Al2Ni (CdI2 type): minimum optical phonon frequency against strain along [0001] under uniaxial stress

Question: at which strain along [0001] under uniaxial stress does the minimum optical phonon frequency of Al2Ni (CdI2 type) reach 161.5 cm⁻¹, within 0.4 cm⁻¹? We answer this with EAM calculations in LAMMPS. Runs are only possible at -2.4, -1.6, -0.8 and 0 %.

The first run, at 0 %, gives 156.9 cm⁻¹. Run one sat at the edge of the available settings. The value it gave was too low. So the search can only move one way from here. Next up is −0.8 %, which gives 158.7 cm⁻¹.

The last two runs suggest, by a straight line, a setting of about −2.04 %. The closest we can use is −2.4 %. It gives 165.6 cm⁻¹. A straight line through the last two runs reaches the target at about −1.45 %. The nearest available setting is −1.6 %, which gives 161.6 cm⁻¹. The result falls within the tolerance. The search is done, with four runs in total.